The aim is to determine the biaxial strain in the (11-20) plane for which LuH3O3 (P6_3) attains a density of 6.50 g/cm³, within a tolerance of 0.02 g/cm³. The calculations are carried out in UPET with PET-MAD-S 1.6. Calculations are available only at the following settings: -1.5, 0, +1.5 and +3 %.

The first run, at 0 %, gives 6.60 g/cm³. So far the result is too high. It is known that stretching a crystal usually lowers its density. The search therefore moves to +1.5 %, which yields 6.51 g/cm³. This value meets the target of 6.50 g/cm³ within the tolerance, which concludes the search.